This section searches 10 crystals that contain aluminium for a minimum optical phonon frequency of 76.5 cm⁻¹, with a tolerance of 4.0 cm⁻¹. The minimum optical phonon frequency is calculated for each candidate in turn, with PBEsol in GPAW 26.7.0.

The following values of bulk modulus come from earlier calculations on the candidates.

```
candidate   structure  bulk modulus (GPa)
Al3PN2          I-4m2                 147
Al5As4P          Imm2                  75
Ti2AlB       P6_3/mmc                 117
Al2GaInSb4         Cm                  50
Al2InAs2P       I-4m2                  71
Ta2Al3Pt     P6_3/mmc                 190
ScAlIn2N4        P2/m                 205
TiTaAl2        P4/mmm                 143
TiAlIrRu        F-43m                 246
Al3Co          P4/mmm                 112
```

The choice is guided by a trend seen in earlier results for crystals that contain aluminium: those with a higher bulk modulus mostly show a higher minimum optical phonon frequency.

First, Al2GaInSb4 is calculated. Its minimum optical phonon frequency is 38.2 cm⁻¹. To bring the value up, a crystal with a higher bulk modulus is chosen: Al3Co, at 112 GPa. It gives 100.5 cm⁻¹. A linear estimate places the target at a bulk modulus of about 88 GPa. The nearest candidate still available is Al5As4P, with 75 GPa, and its result is 74.3 cm⁻¹. With this result the target is met, and the search among the crystals is complete.